Matching a set effective electron mass within crystals of space group Pmm2

This entry identifies which of 12 crystals of space group Pmm2 has an effective electron mass of 0.24 mₑ, within 0.01 mₑ. It calculates the effective electron mass for one candidate at a time with PBEsol in VASP.

The following table gives the band gap of each candidate from earlier calculations.

| candidate | band gap (eV) |
|---|---|
| HfTiSn2O6 | 1.44 |
| MgZr2PbO6 | 2.73 |
| Ca2HfSnO6 | 3.22 |
| MgCdTeS | 1.08 |
| Hf3SiO8 | 2.70 |
| Sc7GaN8 | 2.30 |
| MgZn5S6 | 2.21 |
| LiInSi2O6 | 1.87 |
| CsLuHf2O6 | 3.97 |
| Al2GaBP4 | 0.70 |
| ZrSn2Pb3O9 | 1.80 |
| BaCaSn2O6 | 1.12 |

Among crystals of space group Pmm2, a larger band gap mostly goes with a larger effective electron mass, according to earlier results. The search uses this to choose candidates.

Starting with BaCaSn2O6, the search obtains 0.19 mₑ. The result falls short of the target. The search moves to a larger band gap and takes ZrSn2Pb3O9 (1.80 eV), which gives 0.39 mₑ. A straight line through the last two results reaches the target at a band gap near 1.29 eV. Nearest among those left is HfTiSn2O6 (1.44 eV), with a result of 0.31 mₑ. After three runs, the search stops with no crystal found. The results and the guiding rule give the wanted crystal a band gap between 1.12 eV and 1.44 eV, yet none of the untried candidates lies there. BaCaSn2O6 comes closest, with 0.19 mₑ.